We search 12 films that contain nickel for a density of states near the Fermi level of 1.9 states/eV per atom within 0.1 states/eV per atom, computing one candidate at a time with LDA in VASP 6.6.1. The table below lists the mean nearest-neighbour distance of each candidate, taken from earlier calculations.

```
candidate         crystal structure                     film  mean nearest-neighbour distance (Å)
Li3AlCoNiO6(010)                  –   8 Å, Ni at the surface                               1.8841
FeCoNi(100)                       –  12 Å, Co at the surface                               2.3837
MnAl2Ni(110)                 P4/mmm                    7.8 Å                               2.4240
Al3NiPd(11-20)                 P3m1                    6.1 Å                               2.4275
NiSi(100)                      Pnma                   10.1 Å                               2.2470
NiCu(10-10)                    R-3m                    4.2 Å                               2.3380
Ni3CuPt2(001)                  P2/m                    6.2 Å                               2.4906
MnNi2Cu(001)                      –   8 Å, Mn at the surface                               2.3782
CoNiSi2(010)                 Pmn2_1                   10.3 Å                               2.2411
LuNi2B2C(100)                I4/mmm                    5.1 Å                               1.7993
NiPt(10-10)                    R-3m                    6.2 Å                               2.4763
Ni4Si3Ge(100)                     –  10 Å, Ge at the surface                               2.2692
```

Past results for films that contain nickel guide the search. In these crystals a larger mean nearest-neighbour distance mostly means a higher density of states near the Fermi level.

The search begins with MnAl2Ni(110). The calculation yields a density of states near the Fermi level of 0.6 states/eV per atom. To raise the value, you take Ni3CuPt2(001), with a larger mean nearest-neighbour distance (2.4906 Å), and obtain 2.2 states/eV per atom. A straight line through the two latest results reaches the target at a mean nearest-neighbour distance of about 2.4781 Å. The best match left is NiPt(10-10) (2.4763 Å), and it yields 1.9 states/eV per atom. The value is close enough to 1.9 states/eV per atom, so this crystal is the answer.